Our task is to find, among 15 crystals that contain silicon, a crystal whose formation energy is −0.5701 eV/atom, within 0.1000 eV/atom. Each candidate is calculated in turn with SevenNet-l3i5, using SevenNet.

Below is the mean nearest-neighbour distance of each candidate, taken from earlier calculations.

| candidate | structure | mean nearest-neighbour distance (Å) |
|---|---|---|
| HfSi2SnO8 | Imm2 | 1.82 |
| PtSi | rock salt | 2.54 |
| ScInSiGeO7 | C2 | 1.77 |
| Si5Ge2C3 | P3m1 | 2.10 |
| ZnSiN2 | R3m | 1.79 |
| TaSi2C3 | Imm2 | 1.93 |
| Pt4Si3Ge | R3m | 2.51 |
| SiGeO4 | R-3m | 1.64 |
| Si3Sn | Pmma | 2.44 |
| HfSiO4 | P-3m1 | 1.75 |
| AlFe2Co4Si | P4/nmm | 2.43 |
| Zr2HfSiO8 | P2/m | 1.97 |
| ZrSi2SnO8 | Immm | 1.86 |
| PdPtSi | P-62m | 2.46 |
| Zn2SiSnO6 | R3 | 1.89 |

Among crystals that contain silicon, a larger mean nearest-neighbour distance has mostly gone together with a higher formation energy in earlier results, and this guides our choice.

Starting with Zr2HfSiO8, we obtain −3.0768 eV/atom.

This is too low, so we turn to a crystal with a larger mean nearest-neighbour distance: PtSi, whose mean nearest-neighbour distance is 2.54 Å. It gives −0.3960 eV/atom.

By a straight-line estimate, we want a mean nearest-neighbour distance of about 2.50 Å. The remaining candidate closest to this is Pt4Si3Ge, at 2.51 Å, and it gives −0.4922 eV/atom.

This is the crystal we were looking for, and the search ends here after three runs.